We wish to know the pressure at which the change in volume per atom of Ga2PN (R3m) comes to -5.38 %, give or take 0.40 %. Calculations with PET-MAD-S 1.6, carried out in UPET, will settle the question. We are restricted to the settings 3, 6, 9 and 12 GPa, since runs are possible at these and at no others.

We begin at 3 GPa and obtain -2.46 %.

The opening run, at an extreme setting, gave too high a value. That leaves settings on a single side. Next is 6 GPa, with a result of -4.65 %.

We moved in the right direction but fell short, and the next run is therefore at 12 GPa. It yields -8.42 %.

Since the target falls between the values found at 6 GPa and 12 GPa, we try 9 GPa, which sits between them, and obtain -6.62 %.

Between 6 GPa and 9 GPa there are no further settings, and although their results straddle -5.38 %, neither is close enough. We report 6 GPa as the closest, at -4.65 %. Drawing a straight line between the two results, the target would be met at about 7.1 GPa.

Below, the runs just described are set out in the order in which they were carried out.

```
pressure (GPa)	change in volume (%)
3	-2.46
6	-4.65
12	-8.42
9	-6.62
```